At which strain along [100] under uniaxial stress does the isotopically pure lattice thermal conductivity at 300 K of ZnBeS2 (P-4m2) reach 36.30 W/(m K), within 0.10 W/(m K)? We answer this with PET-OMAD-S calculations in UPET 0.3.1. The available settings are -3.6, -2.4, -1.2 and 0 %. No other settings can be run.

The first run, at -1.2 %, gives 35.00 W/(m K).

The result falls short of the target. With one point the direction is unknown, so we try 0 %, which gives 33.92 W/(m K).

Drawing a straight line through the last two results gives about -2.6 %. At -2.4 %, the nearest setting, the result is 35.74 W/(m K).

A linear estimate from the last two runs puts the target near -3.1 %. We run at -3.6 %, the closest setting, and get 36.23 W/(m K).

This is within the tolerance, so the search ends.

The following table gives every run in sequence.

```
strain (%),"lattice thermal conductivity at 300 K, single isotopes (W/(m K))"
-1.2,35.00
0,33.92
-2.4,35.74
-3.6,36.23
```